Search for a target band gap among crystals that contain magnesium

Target: a band gap of 0.72 eV (tolerance 0.10 eV) among 9 crystals that contain magnesium. I run WC in FLEUR MaX-R8.1 on one candidate after another. Before these calculations I had relaxed all crystal structures with PBEsol. For all candidates the mean atomic mass is known beforehand, as listed here:

| candidate | mean atomic mass (u) |
|---|---|
| Mg2SeS (P3m1) | 39.9 |
| CaMg2Hg3O6 (C2/m) | 65.5 |
| Na2Mg5Sn3 (I4/mmm) | 52.4 |
| Mg3CdSe4 (P-43m) | 62.7 |
| MgZnO2 (R-3m) | 30.4 |
| MgZnSe2 (P-6m2) | 61.9 |
| MgZnO2 (Pmc2_1) | 30.4 |
| MgS (rock salt) | 28.2 |
| Mg2Pb (antifluorite) | 85.3 |

Among crystals that contain magnesium, a higher mean atomic mass has mostly gone with a smaller band gap in earlier results, so I let the mean atomic mass guide my choice.

For MgZnO2 (R-3m), the first candidate, the band gap is 2.59 eV. Too high. I switch to a higher mean atomic mass, choosing CaMg2Hg3O6 at 65.5 u: 2.09 eV. Too high, so next a crystal with a higher mean atomic mass: Mg2Pb, at 85.3 u. It gives 0.00 eV. Stopping the search. The rule I followed, together with the results so far, points to a mean atomic mass between 65.5 u and 85.3 u for the crystal I am after. I have no untried candidate in that window. Of everything I computed, Mg2Pb came closest, at 0.00 eV.